**Which biaxial strain in the (11-20) plane gives KTiS2 (R-3m) the wanted strain normal to the plane?**

Here I looked for the biaxial strain in the (11-20) plane that gives KTiS2 (R-3m) a strain normal to the plane of 1.75 %, allowing a deviation of 0.20 %. All runs used PBE in VASP. Since the calculations can only be done at -3, -1.5, +1.5 and +3 %, the question really comes down to which of these settings gets closest.

Starting at +1.5 %, the value is -0.74 %. The current result is too low, and a crystal that is stretched in a plane usually gets thinner across it. Putting those two together, the next setting to try was -1.5 %. It gave 0.83 %. The last two points, joined by a straight line, hit the target at about -3.3 %. The nearest setting to that is -3 %, which comes out at 1.77 %. That is within the tolerance, so the search stops here.